The task is to pick out, from 15 crystals that contain rubidium, one that has a formation energy of -3.1595 eV/atom within 0.1000 eV/atom. We calculate the formation energy for a single candidate at a time with PBE, run in VASP. The volume per atom of each candidate is already known from earlier calculations, and the table below lists it.

| candidate | structure | volume per atom (Å³) |
|---|---|---|
| Rb2NiBi2 | Cmcm | 37.2 |
| RbK3Se2Br12 | P-4m2 | 34.3 |
| RbKVSb | Pbcm | 38.5 |
| CsRbMg2F6 | P-6m2 | 18.0 |
| Rb4MoSe3S | R3m | 37.4 |
| RbZn2BCl2O3 | R32 | 22.5 |
| RbTlF4 | P4/mbm | 20.4 |
| RbPb2PBr2 | P-6m2 | 33.5 |
| RbHgSe | Cmcm | 36.2 |
| Rb5Ag3 | P3m1 | 59.5 |
| CsRb2Sn3Br9 | P-3m1 | 40.6 |
| RbLuTeSe | Pmm2 | 44.8 |
| Rb2TaNbS6 | Fm-3m | 23.4 |
| RbLiTi4O8 | F-43m | 12.5 |
| Rb2LiBiCl6 | P4/mmm | 32.3 |

Earlier work on crystals that contain rubidium shows a trend that helps here, since a larger volume per atom tends to come with a higher formation energy. Following this trend, we can pick the next candidate more sensibly.

To get started, we calculate Rb5Ag3 and obtain 0.0948 eV/atom. This is too high, so we next try a crystal with a smaller volume per atom: CsRbMg2F6, whose volume per atom is 18.0 Å³. It gives -3.2094 eV/atom. This crystal therefore meets the target of -3.1595 eV/atom within the tolerance, and the search stops after two runs.